The net spin moment per atom of films that contain zinc: looking for a target value

Out of 14 films that contain zinc, I looked for one with a net spin moment per atom of 1.252 μB, within 0.050 μB. Each candidate was calculated in turn using PBE in VASP 6.6.1.

The table below lists the mean nearest-neighbour distance of each candidate, taken from earlier calculations.

| candidate | crystal structure | film | mean nearest-neighbour distance (Å) |
|---|---|---|---|
| MnZn3(0001) | P6_3/mmc | 4.3 Å | 2.605 |
| ZnFeNi2(110) | – | 8 Å, Fe at the surface | 2.469 |
| Mn3Zn3Te4S2(10-10) | – | 11 Å, S at the surface | 2.561 |
| ZnAl3FeNi3(110) | P4mm | 6.2 Å | 2.449 |
| Mn3Zn3Te4Se2(10-10) | – | 11 Å, Se at the surface | 2.782 |
| MnZnNi2(110) | – | 8 Å, Mn at the surface | 2.494 |
| Zn2CoAu(110) | P4/mmm | 4.4 Å | 2.500 |
| MnZn3O4(10-10) | – | 11 Å, Mn at the surface | 1.965 |
| Zn2CrTe3(010) | Imm2 | 13.2 Å | 2.645 |
| ZnFeNiSn(110) | P4mm | 4.3 Å | 2.484 |
| Zn2NiO3(110) | – | 10 Å, Ni at the surface | 1.926 |
| Zn3CuO4(10-10) | – | 11 Å, Cu at the surface | 1.939 |
| ZnFeCo2(110) | P4/mmm | 4.0 Å | 2.412 |
| Mg3Zn2Cu3O8(100) | – | 8 Å, Cu at the surface | 2.078 |

Previous results indicate that, for films that contain zinc, those with a larger mean nearest-neighbour distance tend to have a larger net spin moment per atom as well. I used this to select the candidates.

The search started with Mg3Zn2Cu3O8(100), giving a net spin moment per atom of 0.028 μB. Since the result is too low, I moved to Mn3Zn3Te4Se2(10-10), whose mean nearest-neighbour distance is larger at 2.782 Å, and this gives 1.226 μB. This is within the tolerance, so this crystal is the one that was being looked for.